The goal is a volume per atom of 10.85 Å³ for Fe3Ni2 (C2/m), give or take 0.01 Å³. The question is what strain along [001] under uniaxial stress gets there. We use PBEsol calculations in VASP to find out. Runs were possible at a fixed set of settings only. These were -2.25, -1.5, -0.75 and 0 %.

We start at 0 %. The result is 10.90 Å³. It is known that stretching a crystal usually gives it more volume. With the value too high, the search turns to -1.5 %. The result there is 10.80 Å³.

A linear estimate from the last two results points to about -0.75 %. We run the closest setting, -0.75 %, and get 10.85 Å³. The target is reached, and the search ends after three runs.